Exercise: at which pressure does the mean nearest-neighbour distance of CaBr2 (rutile) reach 2.85 Å, within 0.01 Å? Calculations with PBE in SIESTA 5.4.2 answer this. Only the settings 0, 1, 2 and 3 GPa can be used for runs.

Start at 0 GPa: the result is 2.92 Å.

Because pressure usually brings the atoms closer together, a result that is too high calls for 1 GPa next. It gives 2.89 Å.

By a straight line through the last two runs, the target lies at about 2.3 GPa. Running 2 GPa, the closest available, yields 2.85 Å.

Within tolerance at 2 GPa, with 2.85 Å. Total: three runs.